Among 10 crystals of space group P1, the aim is to find one with a band gap of 1.93 eV, within 0.10 eV. The band gap is calculated with PBE in CP2K 2026.2, one candidate at a time. The mean atomic mass of each candidate needs no new calculation. It is given in the table below.

| candidate | mean atomic mass (u) |
|---|---|
| Li2In2SiGe3O12 | 34.1 |
| Li2Al2SiGe3O12 | 25.3 |
| Li2Ga2SiGe3O12 | 29.6 |
| NbVZnCdO7 | 39.4 |
| Hf2Sn2TeSe2S5 | 86.7 |
| TaNbSb2O10 | 48.4 |
| CdSiGeSnO7 | 40.3 |
| Zr2HfTiO8 | 44.7 |
| ZrWO5 | 50.7 |
| HfSnSe2S2 | 86.5 |

Earlier results for crystals of space group P1 show that the mean atomic mass and the band gap mostly move in opposite directions. This trend guides the choice of candidates.

The calculation begins with Hf2Sn2TeSe2S5 and yields 0.00 eV. The value falls short of the target, so the search moves to a lower mean atomic mass. The next candidate, ZrWO5, has 50.7 u. It yields 1.89 eV. This is the crystal that was looked for. No further candidate needs to be examined.